At which pressure does the lattice parameter b of SnBr4 (P2_1/c) come to 6.312 Å, within 0.030 Å? We answer this with r2SCAN+D3(BJ) calculations in VASP. The settings we can compute are limited to 0, 2, 4 and 6 GPa.

The starting point is 0 GPa, with a result of 6.943 Å.

The value so far is too high. Since pressure usually shortens the lattice parameters, the next setting to try is 2 GPa, which gave 6.599 Å.

Following a straight line through the last two runs, the target falls at about 3.7 GPa. So the next run is at 4 GPa, the nearest available setting, giving 6.429 Å.

A straight line through the last two runs reaches the target at about 5.4 GPa. The nearest available setting is 6 GPa, which gives 6.310 Å.

That is within the tolerance, so the search stops here.